The aim was to find which of 14 crystals of three elements has a band gap of 0.74 eV, within 0.09 eV. Candidates were calculated one after another using PBE+D4 in VASP 6.6.1.

The following table reports, for each candidate, the formation energy obtained in earlier calculations.

```
candidate  structure  formation energy (eV/atom)
CaCdI4          P2/m                      -1.438
Cu2SbBr         P3m1                       0.015
Ba4Te3Se       Pm-3m                      -1.836
MgHgS2          P3m1                      -0.863
CsLi2Sb      Heusler                      -0.298
Ba2CaN2       I4/mmm                      -0.400
InCu2Ag       P4/mmm                       0.044
Cu2SbI          P3m1                       0.018
CdHgS2          P3m1                      -0.440
Al5CuS8        F-43m                      -1.139
ZnHgS2          P3m1                      -0.507
CaIn2Si2        P4mm                       0.074
Ca2BrCl3        P3m1                      -2.514
NaLi2Sb      Heusler                      -0.555
```

Among crystals of three elements, a higher formation energy mostly goes with a smaller band gap, according to earlier results. We use this to guide the search. The first candidate was Cu2SbI, with a band gap of 0.00 eV. The last result fell short of the target. We therefore moved to a lower formation energy and calculated Ba2CaN2 (-0.400 eV/atom), obtaining 0.00 eV. Since the value was below the target, we chose a crystal with a lower formation energy. The choice was MgHgS2, at -0.863 eV/atom, which gave 0.84 eV. The last two results define a straight line that reaches the target at a formation energy of about -0.808 eV/atom. The nearest remaining candidate, NaLi2Sb with -0.555 eV/atom, gave 0.70 eV. It is therefore the crystal that was looked for. The search required four runs.